The task was to find, by calculation with PET-OMAD-S in UPET 0.3.1, the strain along [010] under uniaxial stress at which GaInTeSe (Fmmm) has a density of 6.032 g/cm³ within 0.005 g/cm³. Keep in mind that we can run it at -0.75, 0, +0.75 and +1.5 %, and at no other setting.

The first setting tried was 0 %, and it gave 6.074 g/cm³. The value so far is too high. Since stretching a crystal usually lowers its density, the next setting belongs on the side that corrects this, so I tried +1.5 %, which gives 6.017 g/cm³.

The target is between what 0 % and +1.5 % gave, so I chose +0.75 % in between. That gave 6.044 g/cm³. The closest result comes from +0.75 %, at 6.044 g/cm³, and it still lies outside the tolerance. The target of 6.032 g/cm³ sits between the results for +0.75 % and +1.5 %, two neighbouring settings, and a straight line between those results would reach it at about +1.08 %.